Among 17 crystals of space group R3m, an elastic constant C13 of 36 GPa, within 4 GPa, is sought. Each candidate is calculated in turn with PBE in VASP.

Earlier calculations give the mean nearest-neighbour distance for each candidate, as follows.

| candidate | mean nearest-neighbour distance (Å) |
|---|---|
| Si3C | 2.031 |
| ScZnInO4 | 2.055 |
| ZrHfNi2Sn2 | 2.646 |
| Ga2In3As3P2 | 2.518 |
| Zn2BeHg2Te5 | 2.669 |
| Cd2TeS | 2.645 |
| Zn3Ga2O6 | 1.981 |
| B4SbAsP2 | 2.016 |
| AlInO3 | 1.956 |
| NaAgBrCl | 2.849 |
| MgScGaO4 | 1.991 |
| KNbS3 | 2.512 |
| Al3GaSb3As | 2.613 |
| ZnCd4TeSe4 | 2.644 |
| AlBSbP | 2.163 |
| Zn5Te3Se2 | 2.560 |
| TiMoN | 2.088 |

For crystals of space group R3m, earlier results link a larger mean nearest-neighbour distance to a lower elastic constant C13 in most cases. The choice follows this rule. The first candidate is Al3GaSb3As, with an elastic constant C13 of 26 GPa. The result lies below the target, so Zn5Te3Se2 is tried next, as its mean nearest-neighbour distance is smaller (2.560 Å). It gives 27 GPa. The value falls short of the target, so the next candidate has a smaller mean nearest-neighbour distance. Ga2In3As3P2, at 2.518 Å, gives 29 GPa. The value lies below the target, so KNbS3 is chosen for its smaller mean nearest-neighbour distance, 2.512 Å. It yields 24 GPa. The result for KNbS3 moved away from the target, against the rule of thumb, so mean nearest-neighbour distance is not all that counts. As the result falls short of the target, the search moves to a smaller mean nearest-neighbour distance. The next candidate, AlBSbP (2.163 Å), yields 35 GPa. That is close enough to the target, and this crystal is the one looked for.